This memo describes a search among 11 crystals of space group P4/nmm for a crystal whose density is 3.123 g/cm³, within 0.300 g/cm³. Each candidate is calculated in turn with PBEsol in the unnamed code.

Each candidate's mean atomic mass is already available and is shown in the table below.

```json
[
  {"candidate": "HfTaN", "mean atomic mass (u)": 124},
  {"candidate": "NbSiC", "mean atomic mass (u)": 44},
  {"candidate": "Gd2BiN", "mean atomic mass (u)": 134},
  {"candidate": "AgMo", "mean atomic mass (u)": 102},
  {"candidate": "ScInN2", "mean atomic mass (u)": 47},
  {"candidate": "LiAlGe", "mean atomic mass (u)": 36},
  {"candidate": "InCu", "mean atomic mass (u)": 89},
  {"candidate": "BaZnPdSb2", "mean atomic mass (u)": 111},
  {"candidate": "LaFeSi", "mean atomic mass (u)": 74},
  {"candidate": "NaAlGe", "mean atomic mass (u)": 41},
  {"candidate": "BaZnAsF", "mean atomic mass (u)": 74}
]
```

Since earlier results for crystals of space group P4/nmm mostly pair a higher mean atomic mass with a higher density, the mean atomic mass of each candidate serves as a guide to its density.

First, ScInN2 is calculated, giving 6.567 g/cm³. That is too high. A candidate with a lower mean atomic mass is needed, so LiAlGe (36 u) comes next and gives 3.284 g/cm³. That value is close enough to 3.123 g/cm³, so this crystal is the one sought, found after two runs.